At what strain along [010] under uniaxial stress does the mean nearest-neighbour distance of Ti2PdPtSi4 (Pm) reach 2.449 Å, to within 0.001 Å? We answer this with calculations using PBE in Quantum ESPRESSO. The runs are restricted to -2, -1, 0, +1 and +2 %, and no other settings can be used.

We start at 0 %, which gives 2.452 Å. The result is above the target. To find which way to go, we make a second run at −1 %, which gives 2.456 Å. A straight line through the last two runs reaches the target at about +0.8 %. The nearest available setting is +1 %, which gives 2.449 Å. This is within the tolerance, so the search stops here.